The question here is which biaxial strain in the (001) plane gives YCr5Fe7 (Imm2) a strain normal to the plane of 0.49 %, within 0.10 %. It is answered by a series of PET-OMat-S calculations in UPET 0.3.1. Calculations are available only at the settings -2, -1, +1 and +2 %.

A first calculation at −2 % gives a value of 1.02 %. At this stage the value was too high. It is known that a crystal that is stretched in a plane usually gets thinner across it. The search therefore turned to −1 %, and the result was 0.54 %. This is close enough to the target of 0.49 %, and the search stops.